Screening of crystals of space group Cm that contain phosphorus by minimum optical phonon frequency

A crystal with a minimum optical phonon frequency of 52.20 cm⁻¹ (tolerance 1.00 cm⁻¹) is sought among 11 crystals of space group Cm that contain phosphorus. Each candidate is calculated in turn, using PET-OMAD-S in UPET 0.3.1. The bulk modulus of each candidate, taken from earlier calculations, is listed below.

| candidate | bulk modulus (GPa) |
|---|---|
| Al4Ga4P7N | 85.7 |
| In5As2P3 | 60.3 |
| Al2InBiP2 | 60.2 |
| Ga7As3P4 | 71.6 |
| Al6Sb2As3P | 62.6 |
| Ga5In2Sb5P2 | 50.6 |
| Ga2In4As3P3 | 61.0 |
| Nb4As3P | 161.5 |
| Ga3In3Sb5P | 47.6 |
| AlIn4As4P | 58.2 |
| AlIn4P5 | 68.2 |

For crystals of space group Cm that contain phosphorus, a higher bulk modulus has mostly been found together with a higher minimum optical phonon frequency in earlier results. The next candidate was selected on this basis. The first candidate is Ga3In3Sb5P. Its minimum optical phonon frequency comes out as 33.42 cm⁻¹. The value falls short of the target. A higher bulk modulus is chosen, that of AlIn4P5 (68.2 GPa), giving 60.52 cm⁻¹. The target corresponds, by a straight line through the two latest results, to a bulk modulus of about 61.9 GPa. Al6Sb2As3P is closest at 62.6 GPa. It gives 51.88 cm⁻¹. This result meets the target of 52.20 cm⁻¹, so the crystal sought has been found, after three runs.